# Which pressure gives the wanted lattice parameter a for Si3GeO8 (Pmmm)

To find the pressure that gives Si3GeO8 (Pmmm) a lattice parameter a of 2.715 Å (within 0.001 Å), I ran VASP with PBEsol at several settings. We can only run it at 0, 5, 10 and 15 GPa.

I started at 0 GPa. That gave 2.734 Å.

We are too high at this point. It is known that pressure usually shortens the lattice parameters. That points to 10 GPa, which gives 2.715 Å.

This lies within the tolerance of the target. The search took two runs.